For GeO2 (rutile), which biaxial strain in the (001) plane gives a Young's modulus of 323.85 GPa? A result within 1.00 GPa counts. We find out with PBEsol in Quantum ESPRESSO 7.5. The calculations can be done at 0, +0.5, +1 and +1.5 %. No other settings are available.

Our first setting is 0 %. It gives 330.31 GPa. Since the first setting was at the end of the list and gave a value that is too high, the remaining settings all lie on one side. We take +0.5 %. The result is 323.78 GPa. That is within the tolerance, so the search stops here. If we interpolate between the runs, the value hits exactly 323.85 GPa at about +0.495 %.